Selecting among films with (001) faces that contain nitrogen a crystal with a prescribed surface energy

From 11 films with (001) faces that contain nitrogen, a crystal is to be identified whose surface energy is 0.91 J/m², within 0.06 J/m². The surface energy is obtained one candidate at a time from SevenNet-l3i5 calculations in SevenNet.

Earlier calculations give the following values of mean nearest-neighbour distance for the candidates.

| candidate | crystal structure | film | mean nearest-neighbour distance (Å) |
|---|---|---|---|
| HfTiN2(001) | Pmmn | 12.5 Å | 2.1477 |
| LuN(001) | rock salt | 11.8 Å | 2.3331 |
| TaNO(001) | P2_1/c | 10.3 Å | 1.9812 |
| Hf2NbN3(001) | Immm | 9.5 Å | 2.2069 |
| Zr2HfCN2(001) | Immm | 14.7 Å | 2.2473 |
| Hf2N2O(001) | C2/c | 4.8 Å | 1.9915 |
| YIn2N3(001) | Immm | 19.9 Å | 2.3106 |
| ZrN(001) | rock salt | 6.9 Å | 2.2504 |
| Sc2AlN3(001) | Immm | 4.6 Å | 2.0878 |
| Sr2NF(001) | Fd-3m | 13.2 Å | 2.5947 |
| GdN(001) | rock salt | 15.0 Å | 2.4131 |

The choice is guided by earlier results for films with (001) faces that contain nitrogen: where the mean nearest-neighbour distance is larger, the surface energy mostly takes a smaller value.

Starting with ZrN(001), the calculated surface energy is 1.22 J/m².

The result lies above the target. The next choice is therefore LuN(001), whose mean nearest-neighbour distance of 2.3331 Å is larger. Its result is 1.15 J/m².

Since the value is too high, a candidate with a larger mean nearest-neighbour distance is chosen, namely GdN(001) (2.4131 Å). The calculation gives 0.80 J/m².

Since the required mean nearest-neighbour distance should lie between 2.3331 Å and 2.4131 Å, as the results and the guiding rule indicate, and since no untried candidate has a mean nearest-neighbour distance in that interval, the search closes without a result. The closest value found was GdN(001)'s, 0.80 J/m².